### Finding the biaxial strain in the (001) plane that gives RuO2 (rutile) a chosen volume per atom

In this example we want to find the biaxial strain in the (001) plane at which the volume per atom of RuO2 (rutile) comes to 10.30 Å³, within 0.02 Å³. We answer this with calculations using r2SCAN in VASP. Only -3, -2, -1 and 0 % are available as settings for the runs, and any answer must be chosen from among them.

Our first calculation, at 0 %, yields 10.43 Å³. Since the result so far is too high and since stretching a crystal usually gives it more volume, the sensible next step is -1 %. Running it gives 10.29 Å³. That result is close enough to the target, 10.30 Å³, and the search ends after two runs. For a more precise answer, interpolation between the runs puts exactly 10.30 Å³ at about -0.93 %.